Among 16 crystals of space group Pmm2 that contain phosphorus, the crystal with a density of 3.226 g/cm³, within 0.200 g/cm³, was searched for by calculating candidates individually with PBEsol in VASP 6.6.1.

The following table gives the known mean atomic mass of each candidate.

```
candidate    mean atomic mass (u)
TaNbAsP                     94.94
AlIn5As5P                   83.89
In4SbAs2P                   95.23
GaIn3As3P                   83.74
GaBiSbP                    107.86
Cd3AsP                      88.63
GaAlP2                      39.66
Ag3P                        88.65
GaIn3Sb2AsP                 95.45
Ga2In2SbP3                  72.97
Ga2InSbAsP                  80.32
B3AsP2                      28.22
GaIn3P4                     67.26
BaPbPBr                    113.85
AlGa5As4P2                  61.44
Cu3SbP                      68.67
```

For crystals of space group Pmm2 that contain phosphorus, previous calculations indicate that those with a higher mean atomic mass mostly also have a higher density, and the next candidate was chosen on this basis. The initial candidate was GaIn3Sb2AsP, whose density came out at 5.448 g/cm³. The result lies above the target. The next candidate, GaIn3P4, has a lower mean atomic mass (67.26 u) and gave 4.659 g/cm³. To lower the value, a candidate with a lower mean atomic mass was selected. GaAlP2, with 39.66 u, gave 3.247 g/cm³. This crystal thus satisfies the target of 3.226 g/cm³ and concludes the search.